A search among crystals that contain tantalum for a prescribed density

The target is a density of 9.2 g/cm³, within 0.1 g/cm³, among 12 crystals that contain tantalum. The density is obtained for one candidate at a time from r2SCAN+D3(BJ) calculations in GPAW. Prior to the search, the mean atomic mass of each candidate is known. These values are given below.

| candidate | mean atomic mass (u) |
|---|---|
| TaNbSb2C4 (P3m1) | 71 |
| TaGe2Sb (P3m1) | 112 |
| TaMoS4 (P-6m2) | 68 |
| TaS2 (R-3m) | 82 |
| TaIrTe4 (Pmn2_1) | 147 |
| TaNbS4 (P-3m1) | 67 |
| TaS2 (CdI2 type) | 82 |
| TaWSe2S2 (P-6m2) | 98 |
| TaSe2 (R3m) | 113 |
| TaSbC2 (P6_3mc) | 82 |
| TaPt2Te3Se3 (P3m1) | 132 |
| TaWS4 (P-3m1) | 82 |

Among crystals that contain tantalum, a higher mean atomic mass has mostly gone with a higher density in earlier results, and the search makes use of this.

Starting with TaS2 (CdI2 type), the calculation gives a density of 7.0 g/cm³. Since the value is too low, a candidate with a higher mean atomic mass follows, namely TaPt2Te3Se3 with 132 u. The calculation gives 9.1 g/cm³. This identifies the crystal sought, after two runs.